We search 14 sheets that contain molybdenum for one with a minimum direct gap of 1.249 eV, within 0.080 eV, and calculate each candidate in turn with r2SCAN+rVV10 in the unnamed plane-wave code. For each candidate, we already know the mean nearest-neighbour distance from previous calculations. The table collects these values.

```
candidate          form  mean nearest-neighbour distance (Å)
WMoTe4     single layer                               2.7197
WMoSe4     single layer                               2.5260
MoS2       single layer                               2.4030
MoTe4Br        2 layers                               2.7552
WMoO6      single layer                               1.7670
MoSe2          4 layers                               2.5273
ZnMoO4         2 layers                               1.8285
MoTeS      single layer                               2.5207
MoSeS          2 layers                               2.4413
MoTe2          4 layers                               2.7202
MoO3           2 layers                               1.7545
CrW2MoO12  single layer                               1.7267
Mo2Te3S    single layer                               2.5616
V2MoO8     single layer                               1.7075
```

Among sheets that contain molybdenum, a larger mean nearest-neighbour distance mostly goes with a smaller minimum direct gap, according to earlier results. This guides which candidate we try.

1. For MoTeS, the first candidate, we get 1.516 eV.
2. Since the value is too high, we try WMoTe4, which has a larger mean nearest-neighbour distance (2.7197 Å). It gives 1.172 eV.

This crystal matches the target of 1.249 eV, and the search ends.